Sought is a crystal among 15 crystals of space group R-3m that contain ruthenium whose density lies within 0.30 g/cm³ of 10.98 g/cm³. Calculations use PBEsol in VASP, one candidate after another.

Each candidate's mean atomic mass is listed here:

```
candidate     mean atomic mass (u)
Ru6GeSn                      99.72
CoCu4Ru                      69.03
CoRu3                        90.54
Cu3Ru2                       78.56
Cu5Ru                        69.80
NiRuSi4                      45.35
Ru                          101.07
TiNb3Al4Ru8                  77.69
Co2Ni2RuSi10                 41.14
RuWN2                        78.23
MnRu3                        89.54
AlRuN2                       39.02
NiAgRu2                      92.18
IrRu3                       123.86
AlRu                         64.03
```

For crystals of space group R-3m that contain ruthenium, earlier results suggest that a higher mean atomic mass mostly comes with a higher density. The candidates are picked with this in mind.

1. The first candidate is Cu3Ru2, with a density of 10.46 g/cm³.
2. Too low. Next is MnRu3, chosen for its higher mean atomic mass of 89.54 u, and it gives 11.05 g/cm³.

The search therefore ends here, after two runs, with the crystal that reaches 10.98 g/cm³.